The task is to find, among 8 crystals of space group C2/m that contain nitrogen, one with a density of 5.70 g/cm³ within 0.10 g/cm³. Candidates are calculated one after another using r2SCAN in VASP. We already know the mean atomic mass of all the candidates. The values are listed below.

\begin{tabular}{lr}
\hline
candidate & mean atomic mass (u) \\
\hline
TiNb4CN4 & 48.75 \\
Y2Al3InN6 & 38.13 \\
Hf5NbN6 & 89.12 \\
Zr6CN5 & 52.45 \\
ScAlN2 & 24.99 \\
Sc2AlIn3N6 & 45.45 \\
YSc4AlN6 & 31.65 \\
YScBN3 & 31.12 \\
\hline
\end{tabular}

Previous work on crystals of space group C2/m that contain nitrogen shows that a higher mean atomic mass mostly comes with a higher density, which gives us a sensible order in which to try the candidates.

The first candidate is YSc4AlN6, whose density comes out at 4.55 g/cm³.

The value lies below the target, and the next choice is therefore Y2Al3InN6, with a higher mean atomic mass of 38.13 u. Its result is 5.72 g/cm³.

This crystal meets the requirement, so no further candidates need to be checked.